Out of 10 crystals of space group I-42m, we want one whose band gap comes to 2.679 eV, with a tolerance of 0.100 eV. The band gap is computed with PBEsol in VASP 6.6.1, one candidate after another.

For each candidate, the mean nearest-neighbour distance is known from previous calculations:

\begin{tabular}{lr}
\hline
candidate & mean nearest-neighbour distance (Å) \\
\hline
Al2GaBN4 & 1.7218 \\
Al4SeCN2 & 1.9984 \\
NaScHf2O6 & 2.1254 \\
In4Sn3Pb & 3.0147 \\
CdCu2GeSe4 & 2.4221 \\
ZnCdHg2Te4 & 2.7056 \\
Al4AsP3 & 2.3796 \\
CaCu2GeTe4 & 2.6443 \\
BaRu2PbO6 & 2.1200 \\
BaHfGa2O6 & 2.0670 \\
\hline
\end{tabular}

Earlier results for crystals of space group I-42m show that those with a larger mean nearest-neighbour distance mostly have a smaller band gap. We use this to guide the choice. Our first candidate, CaCu2GeTe4, gives a band gap of 0.538 eV. We are below the target. The next crystal, BaHfGa2O6, has a smaller mean nearest-neighbour distance (2.0670 Å) and gives 2.619 eV. BaHfGa2O6 meets the target with 2.619 eV, after two runs.